## Tuning the volume per atom of Si3Ge5 (Pmm2) by changing the biaxial strain in the (100) plane

We searched for the biaxial strain in the (100) plane at which Si3Ge5 (Pmm2) had a volume per atom of 21.1 Å³, allowing a deviation of 0.1 Å³. All runs used Tersoff in LAMMPS. We restricted ourselves to -1.5, -0.75, 0, +0.75 and +1.5 %, because no calculations could be carried out at any other setting.

We started at 0 % and got 21.6 Å³. At this point the value was too high. We knew that stretching a crystal usually gives it more volume, so we chose -0.75 % as the next setting, on the side that this pointed to. It gave 21.4 Å³.

The last two runs defined a straight line, which met the target at about -1.87 %. We chose -1.5 % as the nearest setting, and it gave 21.1 Å³. This met the target of 21.1 Å³ within the tolerance, so we stopped.